The task is to find, among 9 crystals that contain boron, one whose elastic constant C13 is 70.93 GPa to within 4.00 GPa. Each candidate is calculated separately with PET-OMat-S in UPET.

The formation energy of the candidates, from earlier calculations, is as follows.

```
candidate  structure  formation energy (eV/atom)
ScGe3B3          R3m                      0.3690
MnB         I4_1/amd                     −0.5235
MoB2        P6_3/mmc                     −0.4390
B4PN3           P3m1                     −0.6501
InB2AsP2       I-4m2                      0.0333
YAg2B2C       I4/mmm                     −0.0626
Ga4B3Sb7         R3m                      0.2417
ZrTi3B8       P6/mmm                     −0.9984
VGe2B            R3m                      0.2425
```

For crystals that contain boron, earlier results show that formation energy and elastic constant C13 mostly move in opposite directions: a higher formation energy usually means a lower elastic constant C13. The choice follows from this.

1. The search starts with YAg2B2C, which gives 80.45 GPa.
2. The result is above the target. We therefore turn to a crystal with a higher formation energy, namely Ga4B3Sb7 (0.2417 eV/atom), and obtain 33.27 GPa.
3. From a straight line through the two latest results, we expect the target near a formation energy of −0.0012 eV/atom. The nearest remaining candidate is InB2AsP2, with 0.0333 eV/atom, which gives 69.68 GPa.

Since this result lies within the tolerance, this crystal is the one sought.